### Target mean nearest-neighbour distance of Al4SbAs2P (I-4): search over the biaxial strain in the (001) plane

This search seeks the biaxial strain in the (001) plane for which the mean nearest-neighbour distance of Al4SbAs2P (I-4) equals 2.453 Å within 0.001 Å. All runs are PBEsol calculations in VASP. Only the settings 0, +0.8, +1.6 and +2.4 % are available for calculation.

At 0 %, the first run yields 2.446 Å.
The last result was too low. The relevant physical fact is that stretching a crystal usually moves its atoms apart. Accordingly, +0.8 % was chosen next. This run gave 2.453 Å.
This result matches the target of 2.453 Å within the tolerance. The search ends here, after two runs.